### Which of the crystals of two elements reaches the wanted density

Which of 15 crystals of two elements has a density of 4.92 g/cm³, within 0.20 g/cm³? The candidates were calculated one at a time with rev-vdW-DF2 in Quantum ESPRESSO 7.5 to answer this. The following table gives the known mean atomic mass of each candidate.

\begin{tabular}{lrr}
\hline
candidate & structure & mean atomic mass (u) \\
\hline
LaC2 & I4/mmm & 54 \\
InSb & P4/nmm & 118 \\
BeTe & P-3m1 & 68 \\
SnSe & wurtzite & 99 \\
NaC12 & P6/mmm & 13 \\
PbSe & zinc blende & 143 \\
PtTe & R-3m & 161 \\
Sb2Te3 & R-3m & 125 \\
LiCl & zinc blende & 21 \\
GeTe & Pnma & 100 \\
Se2C & Cmce & 57 \\
InSe & P6\_3/mmc & 97 \\
SnS & Cmcm & 75 \\
Se2C & CdI2 type & 57 \\
AgCl & Cmcm & 72 \\
\hline
\end{tabular}

Since earlier results for crystals of two elements mostly pair a higher mean atomic mass with a higher density, candidates were chosen with this in mind.

The search begins with Se2C (Cmce), which gives a density of 3.34 g/cm³. The value is too low, which points to a crystal with a higher mean atomic mass, and InSe, whose mean atomic mass is 97 u, yields 5.35 g/cm³. Being too high, the result leads to SnS, a candidate with a lower mean atomic mass of 75 u. Its calculation gives 5.20 g/cm³. Since the result lies above the target, the next candidate has a lower mean atomic mass. It is BeTe, at 68 u, and it gives 4.84 g/cm³. That matches 4.92 g/cm³ within the tolerance, so this crystal is the one being looked for.